Which pressure gives B (R-3m) an isotopically pure lattice thermal conductivity at 300 K of 144.6 W/(m K), to within 1.0 W/(m K)? PBEsol runs in GPAW settle this. The accessible settings are limited to 0, 2.5, 5, 7.5 and 10 GPa.

First run: 0 GPa, giving 132.7 W/(m K). The value from the first run, taken at an end of the range, is too low. This leaves the settings on one side only, and 5 GPa comes next, giving 145.1 W/(m K).

This matches the target of 144.6 W/(m K) within the tolerance, so the search ends after two runs. Interpolating between the runs gives about 4.80 GPa for exactly 144.6 W/(m K).